Aim: to find which of 11 crystals that contain indium has a band gap of 1.069 eV, within 0.060 eV. The band gap is calculated with PBE in CP2K, one candidate at a time. Before these calculations, all structures were relaxed with PBEsol. For each candidate the mean atomic mass is known in advance. The table gives these values.

| candidate | mean atomic mass (u) |
|---|---|
| InAlN2 (Pmn2_1) | 42.45 |
| ScGa4In3N8 (P1) | 48.77 |
| YScAl2In2N6 (P3m1) | 41.79 |
| In2B3N5 (R3m) | 33.21 |
| Sc2GaInSe6 (R3) | 74.83 |
| AlInP2 (R-3m) | 50.94 |
| In3Hg5O4 (Cm) | 117.62 |
| Al2GaInS6 (R3) | 43.09 |
| KNaAlIn (F-43m) | 50.97 |
| AlGa4In2N7 (Imm2) | 45.25 |
| YAlIn2N4 (Pm) | 50.19 |

For crystals that contain indium, previous results show that the band gap is mostly smaller where the mean atomic mass is higher. The next candidate is chosen with this in mind.

Candidate 1: YAlIn2N4. Result: 0.774 eV.

Too low. Moving to a lower mean atomic mass, the search takes YScAl2In2N6, whose mean atomic mass is 41.79 u, and obtains 1.444 eV.

On a linear estimate the target corresponds to a mean atomic mass of about 46.49 u. Among those left, AlGa4In2N7 lies closest with 45.25 u. Its result is 0.855 eV.

Since the value lies below the target, InAlN2 is chosen for its lower mean atomic mass of 42.45 u. Its result is 1.107 eV.

This is the crystal that was sought, and the search ends.